Task: find the biaxial strain in the (001) plane at which the in-plane stress of Mn2AsP (Pmn2_1) reaches 7.65 GPa, within 0.90 GPa. Calculations use PBEsol in Quantum ESPRESSO 7.5. Runs are possible at -3, -1.5, +1.5 and +3 % only.

The first run is at -3 %. It gives -10.36 GPa. Current result: too low. From physics, more stretching needs more tensile stress. So the search moves to -1.5 %. Result: -4.83 GPa. A straight line through the last two runs reaches the target at about +1.9 %. The nearest available setting is +1.5 %. It gives 4.11 GPa. A linear estimate puts the target near +2.7 %. The run at +3 %, the nearest available, gives 7.32 GPa. The target was 7.65 GPa. This result is within the tolerance, so the search stops.

Run log, in chronological order:

| strain (%) | in-plane stress (GPa) |
|---|---|
| -3 | -10.36 |
| -1.5 | -4.83 |
| 1.5 | 4.11 |
| 3 | 7.32 |